For SrZrFe2O6 (P4/mmm), the question is which pressure gives a lattice parameter c of 7.34 Å, to within 0.01 Å. It is answered with LDA calculations in VASP 6.6.1. Only the following settings can be calculated: 0, 3, 6 and 9 GPa.

The first run, at 0 GPa, gives 7.37 Å. With the result too high and given that pressure usually shortens the lattice parameters, the search moves to 3 GPa: 7.34 Å. That is close enough to 7.34 Å, and the search finishes here.